Selecting among crystals of space group Pmn2_1 by their minimum optical phonon frequency

Using PET-OMAD-S in UPET, we went through 13 crystals of space group Pmn2_1 one candidate at a time, looking for one with a minimum optical phonon frequency of 156.14 cm⁻¹, within 5.00 cm⁻¹.

The following table collects the volume per atom for each candidate, as obtained in earlier calculations.

\begin{tabular}{lr}
\hline
candidate & volume per atom (Å³) \\
\hline
AuRhGe2 & 16.247 \\
InPd2Bi & 19.417 \\
AlHO2 & 7.011 \\
InPt2P & 16.803 \\
FeSeS & 14.409 \\
LiCuI2 & 28.762 \\
CuAg2Sb & 17.297 \\
TaPtSi2 & 14.486 \\
LiCuCl2 & 19.178 \\
InPt2Sb & 19.172 \\
FeSbAs & 17.033 \\
LiCuBr2 & 23.009 \\
CuAg2Pb & 18.178 \\
\hline
\end{tabular}

For crystals of space group Pmn2_1, earlier results indicate that the minimum optical phonon frequency is mostly lower where the volume per atom is larger. We rely on this when choosing candidates.

Calculating CuAg2Pb first, we find a minimum optical phonon frequency of 43.00 cm⁻¹. The result falls short of the target, which points to a smaller volume per atom. We therefore take AlHO2 (7.011 Å³) and obtain 275.70 cm⁻¹. The last two results, joined by a straight line, suggest a volume per atom of about 12.749 Å³. Among the remaining crystals, FeSeS with 14.409 Å³ is closest. Its result is 157.59 cm⁻¹. The result falls within the tolerance, so this is the crystal the search was after.